Our goal is a formation energy of -1.9767 eV/atom, within 0.0700 eV/atom, and the candidates are 11 crystals that contain iron. Each is calculated separately with PBE using Quantum ESPRESSO.

The mean atomic mass is already known for every candidate, and the table below lists it.

| candidate | structure | mean atomic mass (u) |
|---|---|---|
| Mn2FeNi9 | P4/mmm | 57.83 |
| VFeIrGe | F-43m | 92.91 |
| BaCaFe2O6 | P4/mmm | 38.51 |
| SrFe4PbO6 | Cmmm | 51.18 |
| Fe6SiGe | P4/mmm | 54.47 |
| FeCo2 | I4/mmm | 57.90 |
| Fe14CoPd | Pm-3m | 59.20 |
| SrCaFePbO6 | F-43m | 48.67 |
| MnFeCo9Pt | P3m1 | 69.69 |
| Fe2CoPt | P2/m | 91.43 |
| Fe3CoNi5Pt3 | Pmm2 | 92.10 |

Among crystals that contain iron, a higher mean atomic mass has mostly gone together with a higher formation energy in earlier results, and the search uses this to decide which candidate to try.

Taking MnFeCo9Pt first, we obtain 0.0306 eV/atom. Being above the target, the result points toward a lower mean atomic mass, so we calculate BaCaFe2O6 (38.51 u) and find -1.9402 eV/atom. This crystal is therefore the one the search was looking for.